We seek the biaxial strain in the (001) plane that brings the volume per atom of Pt5Rh3 (I4/mmm) to 14.70 Å³, within 0.01 Å³, using r2SCAN calculations in the unnamed code. Given: calculations can be carried out at -0.5, 0, +0.5 and +1 % and at no intermediate or further setting.

Starting at +0.5 %: 14.76 Å³. The value is too high. Given that stretching a crystal usually gives it more volume, the appropriate next setting is 0 %. The run with 0 % gives 14.70 Å³. That meets the target of 14.70 Å³ within the tolerance, so no further run is needed.